The question was at which biaxial strain in the (0001) plane the band gap of InTe (P-6m2) reached 0.30 eV, within 0.02 eV. We answered it with r2SCAN calculations in VASP. The geometries came from an earlier relaxation with PBE+D3(BJ). The answer had to come from runs at -1.5, -0.75, 0, +0.75 and +1.5 %. Those were the only settings allowed.

At -0.75 %, the first run gave 0.68 eV. This was too high. With one run only, the direction was unknown. A run at -1.5 % gave 0.73 eV. The direction was wrong. We tried 0 % instead, on the opposite side. The value was 0.62 eV. Still short of the target, but in the right direction. We continued to +0.75 %, which gave 0.47 eV. A linear estimate put the target at about +1.60 %. The next run used +1.5 %, the nearest setting. Result: 0.31 eV. This lay within the tolerance of the target, so we stopped.